### Determination of the pressure that yields a prescribed density in NiAu3 (Cu3Au type)

A sequence of runs with PET-OMat-S in UPET 0.3.1 is carried out to identify the pressure at which the density of NiAu3 (Cu3Au type) equals 17.098 g/cm³ within 0.040 g/cm³. The settings considered here are restricted to 0, 2, 4, 6 and 8 GPa.

A first calculation at 0 GPa gives 16.687 g/cm³. It is known that pressure raises the density. With the current value too low, the calculation was therefore repeated at 2 GPa, which yielded 16.908 g/cm³. From a straight line through the two most recent results, the target is expected at about 3.7 GPa. The run is made at 4 GPa, the nearest available setting, and gives 17.121 g/cm³. This lies within the tolerance, and the search was concluded after three runs.